**Screening crystals that contain indium for a target Fermi velocity**

Which of 9 crystals that contain indium has a Fermi velocity of 5.286 ×10⁵ m/s within 0.300 ×10⁵ m/s is determined by PBEsol+D3 calculations in GPAW 26.7.0, one candidate at a time. Structural relaxation preceded these calculations and was done with PBE. Each candidate's mean atomic mass is already available, as listed below.

| candidate | structure | mean atomic mass (u) |
|---|---|---|
| GaInAsN | Pmm2 | 68.4 |
| InBSbAs | Pmm2 | 80.6 |
| InCd | CsCl type | 113.6 |
| InAlSb2 | Pmm2 | 96.3 |
| InCd | WC type | 113.6 |
| InSb | Pmmn | 118.3 |
| AlInBi2 | Pmmm | 139.9 |
| InAgO2 | P4/mmm | 63.7 |
| InCuO2 | P4mm | 52.6 |

In crystals that contain indium, earlier results link a higher mean atomic mass mostly to a higher Fermi velocity. This trend guides which candidate comes next. The first candidate is InBSbAs, with a Fermi velocity of 6.344 ×10⁵ m/s. The value is above the target. A candidate with a lower mean atomic mass, GaInAsN at 68.4 u, gives 5.374 ×10⁵ m/s. This crystal satisfies the target within tolerance and is the one sought.